The aim is to find, among 12 crystals of space group Cm, a crystal whose effective electron mass comes to 0.80 mₑ within 0.05 mₑ. The effective electron mass of one candidate at a time is calculated with PBEsol in VASP 6.6.1.

Values of the minimum direct gap for all candidates, taken from earlier calculations, appear in the following table.

| candidate | minimum direct gap (eV) |
|---|---|
| Cd4TeS3 | 0.370 |
| Zn5PbSe4S2 | 1.500 |
| ScGaB2N4 | 2.053 |
| Hf2GeSnO8 | 2.795 |
| Y2TiSiO7 | 4.412 |
| Al3In2P4N | 0.712 |
| La2TaSbO8 | 3.462 |
| Al2GaBN4 | 3.389 |
| YAlGa4N6 | 2.250 |
| AlGa7N8 | 2.126 |
| AlB3P2N2 | 0.678 |
| AlGa2BAs4 | 0.582 |

In earlier results for crystals of space group Cm, a larger effective electron mass mostly appears together with a larger minimum direct gap, and the search used this relation to decide which candidates to calculate.

The first candidate is Cd4TeS3, which gives 0.09 mₑ. To bring the value up, the search turns to ScGaB2N4, which has a larger minimum direct gap of 2.053 eV. Its result is 0.80 mₑ. At 0.80 mₑ, the result for ScGaB2N4 is close enough to 0.80 mₑ, and the search stops after two runs.